Question: at which strain along [010] under uniaxial stress does the volume per atom of ZrHfTi2O8 (P2) reach 11.658 Å³, within 0.005 Å³? Calculations with PET-OMat-S in UPET 0.3.1 are used to find out. Runs can be done only at 0, +0.5, +1 and +1.5 %.

Beginning with 0 %, the value comes out at 11.590 Å³. So far the value is too low. Known from physics: stretching a crystal usually gives it more volume. Next run uses +0.5 % and gives 11.615 Å³.

On a linear estimate the target lies at about +1.36 %. The closest setting that can be run is +1.5 %: 11.670 Å³. With the target bracketed by +0.5 % and +1.5 %, +1 % is tried and gives 11.643 Å³. Search ends without a match. +1 % and +1.5 % are adjacent settings, and 11.658 Å³ falls between their results. Neither is within the tolerance. The nearer one is +1.5 %, with 11.670 Å³. Linear interpolation puts the target at about +1.28 %.